Which share of As replaced by N brings the longitudinal speed of sound of GaAs (zinc blende) to 7.5 km/s within 0.1 km/s? Runs with PET-MAD-S 1.6 in UPET answer this. We can only run the calculations at 0, 25, 50, 75 and 100 %.

First run: 0 %, giving 4.7 km/s. After a first run at the end of the range that came out too low, only one direction is left. 25 % gives 5.1 km/s. The change was in the right direction but too small. A run further on, at 50 %, gives 5.6 km/s. Still short of the target. We go on to 75 %, which gives 6.4 km/s. The last step went the right way but not far enough. The next run, at 100 %, gives 7.4 km/s. That matches 7.5 km/s within the tolerance, and the search is done.